The question is at which strain along [0001] under uniaxial stress the volume per atom of AuPt (WC type) reaches 16.05 Å³, within 0.01 Å³. Calculations with PBEsol in VASP 6.6.1 answer it. Calculations are available only at -1, -0.5, 0, +0.5 and +1 %, so the answer must be chosen from these settings.

The search begins at 0 % with a value of 15.99 Å³. It is known that stretching a crystal usually gives it more volume. The present value is too low, so the search moves to +0.5 % and obtains 16.02 Å³.

A straight line through the last two runs reaches the target near +1.00 %. The nearest available setting, +1 %, gives 16.05 Å³. The result is within the tolerance, which ends the search after three runs.